**Solving for the biaxial strain in the (001) plane at which FePt (P4/mmm) reaches a target density of states near the Fermi level**

Task: find the biaxial strain in the (001) plane that brings the density of states near the Fermi level of FePt (P4/mmm) to 1.212 states/eV per atom. The result may deviate by 0.005 states/eV per atom. We compute with PBEsol in Quantum ESPRESSO. The search is limited to the settings -0.8, 0, +0.8 and +1.6 %.

The first run is at 0 %. It gives 1.132 states/eV per atom. The value lies below the target. The direction is not yet known. So we try +0.8 %, which gives 1.167 states/eV per atom. From the last two runs, a straight line gives about +1.83 %. We take +1.6 %, the nearest setting. It returns 1.209 states/eV per atom. The result is close enough to 1.212 states/eV per atom. No further run is needed.